The question here is at which biaxial strain in the (001) plane the density of VPtSiGe (Pm) reaches 9.373 g/cm³, to within 0.030 g/cm³. We answer it with PET-OMat-S calculations in UPET 0.3.1. Runs were not possible at arbitrary settings. We could use -3, -1.5, 0, +1.5 and +3 % and no others.

At +3 %, the starting point, the calculation yields 9.142 g/cm³.

The result so far is too low. Since stretching a crystal usually lowers its density, the next setting should lie on the side that corrects this, so we ran +1.5 %, which gave 9.260 g/cm³.

The last two runs define a straight line, and it meets the target at about +0.1 %. Since 0 % is the nearest setting we can use, we run there and find 9.391 g/cm³.

The value is within the tolerance, which completes the search after three runs.